The question is which biaxial strain in the (001) plane brings the maximum atomic spin moment of MnS2 (Pnma) to 2.169 μB, within 0.007 μB. Calculations with PBEsol in GPAW answer it. The available settings are -0.8, 0, +0.8 and +1.6 %. No others can be run.

Run one is at 0 %. It gives 2.127 μB. Too low. A probe at +0.8 % is needed to find the direction. It yields 2.172 μB. This matches the target within the tolerance. The search ends here. By interpolation, the setting for exactly 2.169 μB is about +0.747 %.